Screening crystals of space group R3m for a target density of states near the Fermi level

The task is to find, among 10 crystals of space group R3m, a crystal whose density of states near the Fermi level is 0.742 states/eV per atom to within 0.020 states/eV per atom. Each candidate is calculated separately using VASP with AM05. Before these calculations, the structures had been relaxed with r2SCAN.

Here is the mean atomic mass of every candidate, known in advance.

| candidate | mean atomic mass (u) |
|---|---|
| LaLuBiAs | 149 |
| NbVSiC | 46 |
| In2Au2SnSb | 144 |
| GaIn3Sb2P2 | 90 |
| HfVSiC | 67 |
| TiNbC | 51 |
| CuSbTe2 | 110 |
| TiMoSiC | 46 |
| In2CuAu2Sb | 135 |
| CuSbS2 | 62 |

Earlier results for crystals of space group R3m indicate that the density of states near the Fermi level tends to be lower when the mean atomic mass is higher, so I chose candidates with this in mind.

The first calculation, for NbVSiC, gives 0.932 states/eV per atom.

Above target, so the next candidate is CuSbS2, with a higher mean atomic mass of 62 u. It gives 0.572 states/eV per atom.

From a linear estimate over the last two runs, the mean atomic mass should be about 54 u. The closest remaining candidate is TiNbC at 51 u, which gives 0.746 states/eV per atom.

This crystal meets the target of 0.742 states/eV per atom, and I stopped the search here.